## Looking through single layers for a target ionisation energy

The question was which of 15 single layers comes to an ionisation energy of 7.193 eV, within 0.080 eV. I calculated the ionisation energy one candidate at a time with HSE06 in VASP 6.6.1. For the structures, I took the ones previously relaxed with PBE. The following table gives the band gap of all the candidates, as found in earlier calculations.

| candidate | band gap (eV) |
|---|---|
| WSe2 | 2.0 |
| MnBi2Te4 | 1.5 |
| PbIF | 3.2 |
| Bi2S3 | 1.7 |
| SnI2 | 2.7 |
| ZnHgI4 | 2.9 |
| HfSe2 | 1.3 |
| CdSnI4 | 2.7 |
| Bi3SbTe3Se3 | 0.9 |
| BiAs3Te4Se2 | 1.0 |
| YI3 | 4.2 |
| MgSnBr6 | 3.1 |
| GaP | 2.2 |
| MgSnI4Br2 | 2.1 |
| Hf4Se7S | 1.4 |

Earlier results for single layers show that those with a larger band gap mostly have a higher ionisation energy, and I used this to guide the choice. I started with ZnHgI4, whose ionisation energy came out at 6.964 eV. The value fell short, so I went on to PbIF, whose band gap of 3.2 eV is larger. It came out at 7.214 eV. This is therefore the crystal the search was meant to find, reached after two runs.